For 11 crystals that contain zirconium, the density is computed candidate by candidate with LDA in GPAW 26.7.0 until one reaches 10.4 g/cm³ within 0.2 g/cm³.

For guidance, the already known mean atomic mass of the candidates is tabulated below.

| candidate | mean atomic mass (u) |
|---|---|
| ZrRh (CsCl type) | 97.1 |
| ZrHfNi2Sn2 (R3m) | 104.1 |
| ZrNbSiGe (Pmm2) | 71.2 |
| ZrHf2NbO8 (Pmm2) | 55.8 |
| ZrTiGe2 (Amm2) | 71.1 |
| ZrPt (Cmcm) | 143.2 |
| ZrVC2 (P4/mmm) | 41.5 |
| Sr2ZrPbO6 (P4/mmm) | 57.0 |
| Sr2ZrSnO6 (Fm-3m) | 48.1 |
| ZrTi3Si4 (Pm) | 43.4 |
| Zr2Au (I4/mmm) | 126.5 |

Earlier results for crystals that contain zirconium show that a higher mean atomic mass mostly accompanies a higher density. This trend guides the choice of candidates.

The first candidate, ZrTi3Si4, gives a density of 4.8 g/cm³. The value falls short of the target. Zr2Au, whose mean atomic mass is higher at 126.5 u, is calculated next. It gives 10.5 g/cm³. The crystal therefore matches the target of 10.4 g/cm³ within tolerance, after two runs.